Protocol: finding a chosen formation energy within a set of crystals that contain aluminium

Out of 15 crystals that contain aluminium we seek one whose formation energy is -0.285 eV/atom to within 0.030 eV/atom, computing the formation energy for one candidate at a time with r2SCAN+D4 in VASP.

The table below summarises the mean nearest-neighbour distance for each candidate, taken from earlier calculations.

| candidate | mean nearest-neighbour distance (Å) |
|---|---|
| AlGa3As3P (Amm2) | 2.4022 |
| Zn2Al3GaO8 (R-3m) | 1.9205 |
| Al3Cu (C2/m) | 2.6500 |
| Al4As3N (Amm2) | 2.1814 |
| Al5SbAs5P (Cm) | 2.4441 |
| Al4SbN3 (Cm) | 1.9642 |
| AlAs (rock salt) | 2.6182 |
| Al3Cu (P4/mmm) | 2.6238 |
| AlGa4Sb3N2 (R3m) | 2.2590 |
| Al5InAs5P (Cm) | 2.4418 |
| AlSe (C2/m) | 2.4500 |
| Al4Se3S (P3m1) | 2.4093 |
| AlB2AsP2 (I-4m2) | 2.0826 |
| AlGaPN (R3m) | 2.0592 |
| Al2GaInSb4 (P-4m2) | 2.6850 |

The choice of candidates is guided by a trend seen in earlier results for crystals that contain aluminium: where the mean nearest-neighbour distance is larger, the formation energy is mostly higher as well.

We start with Al3Cu (P4/mmm). Its formation energy comes out as -0.092 eV/atom. The value is too high. We move to a smaller mean nearest-neighbour distance and take AlAs (2.6182 Å), which gives -0.276 eV/atom. With this the search is complete. This crystal meets the target of -0.285 eV/atom within the tolerance.